To find which of 11 crystals of space group Pm-3m reaches a formation energy of −1.5008 eV/atom, to within 0.0700 eV/atom, the candidates go through PBE+D3 calculations in CP2K one at a time.

Earlier calculations supply one number per candidate, the volume per atom:

```
candidate  volume per atom (Å³)
Li3BrO                     12.1
CaMg3O4                    11.0
BaCa3O                     29.9
Ca3MgO4                    13.1
Sr3GeO                     26.1
RbNa3F4                    16.5
BaCd3O4                    16.0
Ca3PbO                     22.6
Sr3SnO                     27.4
Li3ClO                     11.3
Te3Se5                     26.1
```

A pattern from earlier results for crystals of space group Pm-3m helps here: those whose volume per atom is larger mostly have a formation energy that is higher. First up is BaCa3O, which gives −0.8072 eV/atom. The result is too high. Aiming lower, we pick a candidate with a smaller volume per atom, namely Sr3GeO with 26.1 Å³, and obtain −1.4558 eV/atom. That matches the target of −1.5008 eV/atom within the tolerance, so the search ends with this crystal.